The question is which of 13 crystals that contain potassium reaches a formation energy of −1.374 eV/atom, with a tolerance of 0.100 eV/atom. LDA calculations in SIESTA test one candidate at a time. Each candidate's mean nearest-neighbour distance is known from earlier calculations and appears in the following table.

| candidate | structure | mean nearest-neighbour distance (Å) |
|---|---|---|
| KAg2Cl3 | Immm | 2.68 |
| K8SiSn3O12 | Pm | 2.13 |
| K2TaNbO6 | P4/mmm | 2.14 |
| K2MgF4 | I4/mmm | 2.12 |
| KLi3Nb4O12 | R3 | 1.96 |
| KGaSeO | Pmm2 | 2.20 |
| K2TaSbO6 | P4/mmm | 2.14 |
| KZrTiSnO6 | Cm | 1.98 |
| K2ZnPbAs2 | P-6m2 | 2.95 |
| KIn2Cl3 | Immm | 3.05 |
| K4Mg4Sb3As | I4mm | 3.02 |
| K2SnO3 | Pnma | 2.20 |
| KIn6Au4 | P-6m2 | 2.85 |

Earlier results for crystals that contain potassium show that those with a larger mean nearest-neighbour distance mostly have a higher formation energy, and this guides the choice.

Calculated first, K2ZnPbAs2 gives a formation energy of −0.197 eV/atom. Since the value is too high, KAg2Cl3 follows, with its smaller mean nearest-neighbour distance of 2.68 Å. The result is −1.114 eV/atom. That is too high, so a crystal with a smaller mean nearest-neighbour distance comes next: KGaSeO, with 2.20 Å. It gives −1.307 eV/atom. It is therefore the crystal that was sought, and no further candidates need checking.